In this search, the setting that changes is the biaxial strain in its plane, and the goal is a band gap of 1.50 eV for WTeSe (single layer), within 0.01 eV. All runs use HSE03 in VASP 6.6.1. Before these calculations, each structure was relaxed with another method, PBEsol. Only the following settings can be computed: 0, +0.75, +1.5 and +2.25 %.

The first run, at 0 %, gives 1.77 eV. The first run already used a setting at one end of the available range, and its result came out too high. That leaves only settings on one side to try, so the next run uses +1.5 %. It gives 1.60 eV. A linear estimate from the last two runs puts the target near +2.38 %. The nearest setting we can use is +2.25 %, and it yields 1.50 eV. This is close enough to the target of 1.50 eV, so the search stops after three runs.